The aim is to find the share of In replaced by Al that gives InAs (zinc blende) a Young's modulus of 99 GPa, within 2 GPa. This is worked out with a series of calculations using PBE in GPAW. The choice is limited to the settings that can actually be calculated, namely 25, 50, 75 and 100 %.

We start at 25 % and get 69 GPa. The opening run sat at one end of the range of settings, and its value was too low. With only one direction left to explore, we move to 75 %, which produces 90 GPa.

The last two runs, joined by a straight line, reach the target at roughly 96 %. So the next run is at 100 %, the nearest setting available, giving 100 GPa. That is within the tolerance, so the search ends here after three runs.

For reference, here are all the runs, in the order they were carried out.

```
share replaced (%),Young's modulus (GPa)
25,69
75,90
100,100
```